For GaAlAs2 (P3m1), the biaxial strain in the (0001) plane is to be found at which the minimum direct gap equals 1.496 eV to within 0.010 eV. The question is answered by calculations with G0W0@PBE, using VASP 6.6.1. The structures used here were obtained beforehand by relaxation with PBEsol. No settings other than -2.4, -1.6, -0.8 and 0 % were considered in the calculations.

The search is started at −2.4 %, where 1.756 eV is obtained. The extreme setting used first gave too high a value. Consequently, only the settings on one side were left to be tried, and the run with −0.8 % followed, yielding 1.599 eV. By a linear estimate from the last two runs, the target lies at about +0.25 %. The run is made at the nearest available setting, 0 %, and gives 1.489 eV. The target 1.496 eV is thereby reached within the tolerance, and no further runs were made.

The following table lists every run described above, in the order of execution.

\begin{tabular}{lr}
\hline
strain (\%) & minimum direct gap (eV) \\
\hline
-2.4 & 1.756 \\
-0.8 & 1.599 \\
0 & 1.489 \\
\hline
\end{tabular}